To find which of 14 crystals that contain sulfur has a maximum zone-centre phonon frequency without LO shift of 283 cm⁻¹ within 20 cm⁻¹, I calculated the maximum zone-centre phonon frequency without LO shift for one candidate at a time with PBE in Quantum ESPRESSO 7.5.

From earlier calculations we already know the mean nearest-neighbour distance of each candidate:

```
candidate           mean nearest-neighbour distance (Å)
PdPtS2 (P2/m)                                      2.33
Be2TeS (P-4m2)                                     2.24
ZnCdHgS3 (P3m1)                                    2.47
Mg3Se2S (P3m1)                                     2.53
K2S (antifluorite)                                 3.22
InS (rock salt)                                    2.84
FeS2 (Pnnm)                                        2.23
MgCdS2 (P3m1)                                      2.50
Zn2SeS (P3m1)                                      2.39
BaPbSO (R3m)                                       2.76
Be3HgS4 (P3m1)                                     2.15
Ta2S5 (C2/m)                                       2.31
NaLiSO4 (P6_3)                                     1.69
InPS4 (I-4)                                        2.14
```

Among crystals that contain sulfur, a larger mean nearest-neighbour distance has mostly gone together with a lower maximum zone-centre phonon frequency without LO shift in earlier results, and we can use that to pick candidates. For MgCdS2, the first one tried, the maximum zone-centre phonon frequency without LO shift is 315 cm⁻¹. The result is above the target, so I moved to a crystal with a larger mean nearest-neighbour distance, namely Mg3Se2S (2.53 Å). That gives 349 cm⁻¹. The result for Mg3Se2S moved away from the target. The mean nearest-neighbour distance is a guide here, not the whole story. We are above the target, so I chose BaPbSO, which has a larger mean nearest-neighbour distance (2.76 Å). The calculation gives 286 cm⁻¹. So this crystal is the one, found after three runs.